## Which strain along [001] under uniaxial stress gives Sn (diamond) the transverse strain I wanted

I wanted to find the strain along [001] under uniaxial stress at which Sn (diamond) has a transverse strain of 0.29 %, give or take 0.05 %, and used PBE in VASP 6.6.1 to get there. Runs are only possible at -1.6, -0.8, +0.8 and +1.6 %, so I'll stick to those.

I started at +0.8 % and got -0.27 %. At this point the value is too low. Since a crystal that is stretched in one direction usually shrinks across it, I moved to -1.6 %, which gave 0.54 %. Linearly, the last two runs point to about -0.86 %. I used -0.8 %, the nearest available setting, which comes out at 0.27 %. Since this is within the tolerance, I ended the search here.